The goal is a lattice parameter a of 3.254 Å, within 0.002 Å, for ScInN2 (R-3m), and the setting we vary is the pressure. All runs use SevenNet-l3i5 in SevenNet 0.13.0. Only the settings 0, 2, 4, 6 and 8 GPa are available for runs, so the search is limited to these.

At 0 GPa, the first calculation yields 3.287 Å. Our current value is too high. Physics points the way here: pressure usually shortens the lattice parameters. Following that, we moved to 4 GPa and obtained 3.265 Å. Fitting a straight line through the two most recent results gives about 6.0 GPa, and the nearest setting, 6 GPa, yields 3.255 Å. With that, the result sits within the tolerance of the target, and the search closes after three runs.